# Worked example: searching crystals of three elements for a given maximum zone-centre phonon frequency without LO shift

Problem: which of 11 crystals of three elements has a maximum zone-centre phonon frequency without LO shift of 233 cm⁻¹, within 20 cm⁻¹? The maximum zone-centre phonon frequency without LO shift is calculated for one candidate at a time with MACE-MPA-0 in MACE. The volume per atom of each candidate is known from earlier calculations and is listed in the table below.

```
candidate,structure,volume per atom (Å³)
TaMoN2,P-6,10.935
MnFe3N,P4/mmm,10.563
NbGeO4,Cmmm,11.141
TaWSb2,P-6m2,20.317
Ti3AuC,Pm-3m,14.343
Zr3NbO8,I4/mmm,11.194
Al5CoW2,P4/mmm,14.219
MgGa2Sb2,R-3m,27.079
KGaO2,R-3m,12.548
Zn2Sn3O5,R-3m,13.964
Co2PdPt,Pmmm,13.486
```

To guide the choice, we use a trend from earlier results for crystals of three elements: those with a larger volume per atom mostly have a lower maximum zone-centre phonon frequency without LO shift. To start, we take MgGa2Sb2, which gives 192 cm⁻¹. As the value falls short of the target, the next candidate should have a smaller volume per atom. This is TaWSb2, at 20.317 Å³, which gives 193 cm⁻¹. Too low, then. Next is Ti3AuC, whose volume per atom of 14.343 Å³ is smaller, and it yields 460 cm⁻¹. In this exercise the search finds no crystal. The results so far, read with the guiding rule, narrow the volume per atom of the wanted crystal to the range from 14.343 Å³ to 20.317 Å³. No untried candidate has a value in that range. The best result, 193 cm⁻¹, belongs to TaWSb2.